The task was to find a crystal with a minimum direct gap of 1.025 eV, within 0.060 eV, among 8 crystals of space group Pmm2 that contain germanium. Calculations used PBEsol in Quantum ESPRESSO, one crystal after another. The table shows the volume per atom of the candidates, as found in earlier calculations.

<table>
<tr><th>candidate</th><th>volume per atom (Å³)</th></tr>
<tr><td>ZrHf2GeO8</td><td>10.75</td></tr>
<tr><td>Zr2HfGeO8</td><td>10.77</td></tr>
<tr><td>ZrTiGe2O6</td><td>13.09</td></tr>
<tr><td>MgGa2GeN4</td><td>11.65</td></tr>
<tr><td>CsRb5Au2Ge8</td><td>32.61</td></tr>
<tr><td>Hf3GeO8</td><td>10.80</td></tr>
<tr><td>TiGeSeO2</td><td>15.55</td></tr>
<tr><td>SiGe</td><td>21.24</td></tr>
</table>

For crystals of space group Pmm2 that contain germanium, earlier data linked volume per atom and minimum direct gap. A larger volume per atom mostly came with a smaller minimum direct gap. That guided which candidate we tried.

TiGeSeO2 was calculated first. The minimum direct gap was 0.573 eV. The value fell short, so we moved to a smaller volume per atom. ZrHf2GeO8, at 10.75 Å³, gave 1.138 eV. The linear estimate gave a volume per atom of about 11.71 Å³. MgGa2GeN4, at 11.65 Å³, was the nearest candidate left. Its result was 0.992 eV. That result lay within the tolerance. This was the crystal looked for, found after three runs.